Using CP2K 2026.2 with PBE, we search for the share of Si replaced by Ge at which the Debye temperature of Si (diamond) equals 493.56 K, allowing 10.00 K. Runs can be performed at 0, 37.5, 50, 87.5 and 100 %, but not at any intermediate setting.

At 100 %, the first result is 338.56 K. Starting from an extreme setting, the first result came out too low. This leaves the settings on one side only, and the next run, with 87.5 %, yields 361.94 K. Fitting a straight line to the last two runs gives about 17 %. Running at 0 %, the nearest setting, yields 643.47 K. Drawing a straight line through the latest two points puts the target near 47 %. At 50 %, the closest setting, the result is 453.75 K. A straight line through the last two runs reaches the target at about 40 %. The nearest available setting, 37.5 %, gives 488.19 K. This matches the target of 493.56 K within the tolerance, so the search ends.